We seek the pressure at which Ti4CN3 (Pm-3m) has a change in volume per atom of -1.32 %, to within 0.20 %, and determine it with r2SCAN calculations in the unnamed plane-wave code. For this question the available settings are 2.5, 5, 7.5 and 10 GPa, and the answer must be drawn from among them.

At 7.5 GPa, the starting point, the result is -2.44 %. That lies below the target, but from one point we cannot yet tell the direction. A second run at 5 GPa gives -1.66 %. This is closer, but not yet close enough. Going further in the same direction, to 2.5 GPa, we obtain -0.84 %. The search ends without a setting that meets the tolerance. The neighbouring settings 2.5 GPa and 5 GPa give results on either side of -1.32 %, and of these 5 GPa comes closest, with -1.66 %. Interpolating linearly between them places the target at about 4.0 GPa.